Finding the biaxial strain in the (0001) plane that gives AlGa3As3P (R3m) a set volume per atom

The question is which biaxial strain in the (0001) plane brings the volume per atom of AlGa3As3P (R3m) to 22.68 Å³, within 0.05 Å³. Each run uses GFN1-xTB in tblite. Only the settings -1, 0, +1 and +2 % are available for runs.

The search starts at 0 % and gets 22.99 Å³.

The value so far is too high. Since stretching a crystal usually gives it more volume, the next run uses -1 %, which gives 22.67 Å³.

That is close enough to 22.68 Å³, within tolerance, so no further run is made.